This workflow searches 13 crystals of three elements for one whose volume per atom equals 23.701 Å³ to within 0.700 Å³, calculating candidates one after another with GFN1-xTB in tblite. For all candidates the mean atomic mass is known in advance, as the following table shows.

| candidate | structure | mean atomic mass (u) |
|---|---|---|
| Si3GeSn | R3m | 55.12 |
| TiSi7C8 | P3m1 | 21.28 |
| WSeS | P-3m1 | 98.29 |
| W4Se7S | Pm | 110.02 |
| Si7Ge4Sn3 | Cm | 60.23 |
| Si4Ge5Sn | I-4 | 59.42 |
| HfTi3S8 | P-4m2 | 48.21 |
| B6AsN5 | P31m | 17.48 |
| NaAg4I5 | C2/m | 108.90 |
| In3As2P | Imm2 | 87.55 |
| SiGe2Sn | Pm | 73.01 |
| B3P2N | P3m1 | 18.06 |
| Al2GaAs3 | Imm2 | 58.08 |

For crystals of three elements, a higher mean atomic mass has mostly been found together with a larger volume per atom in earlier results. The search uses this to decide which candidate to calculate next.

1. The search starts with B3P2N, and the calculation gives 10.002 Å³.
2. Since the result lies below the target, a crystal with a higher mean atomic mass is taken next: In3As2P, at 87.55 u, which gives 27.514 Å³.
3. The linear estimate from the last two results is a mean atomic mass of about 72.42 u. Among those left, SiGe2Sn lies closest (73.01 u) and gives 25.234 Å³.
4. A linear estimate based on the last two results points to a mean atomic mass of about 63.23 u, so Si7Ge4Sn3, whose mean atomic mass of 60.23 u is nearest among those left, is calculated next. It gives 24.485 Å³.
5. A straight line through the last two results puts the target at a mean atomic mass of about 46.85 u. Of the remaining candidates, HfTi3S8 comes closest with 48.21 u, and it gives 17.834 Å³.
6. From the last two points, a linear estimate suggests a mean atomic mass of roughly 58.81 u. The candidate nearest to this is Si4Ge5Sn, with 59.42 u, and its result is 23.847 Å³.

The result matches the target of 23.701 Å³ within the tolerance, so the search stops with this crystal.